Finding the biaxial strain in the (110) plane that gives BAsO4 (I-4) the wanted band gap

The aim was to find the biaxial strain in the (110) plane at which BAsO4 (I-4) has a band gap of 6.476 eV, to within 0.005 eV, using HSE06@PBE calculations in GPAW 26.7.0. We took structures that had already been relaxed with PBEsol. Calculations are available only at 0, +1, +2 and +3 %, so the answer is limited to these settings.

A first calculation at 0 % yields 6.503 eV.

With the first run at an extreme setting giving too high a value, there was only one way to go, and +2 % was run next, giving 6.441 eV.

From a straight line through the two latest points, the target should lie at about +0.9 %. The closest setting, +1 %, gives 6.476 eV.

The result falls within the tolerance, so no further runs are needed. In total the search took three runs.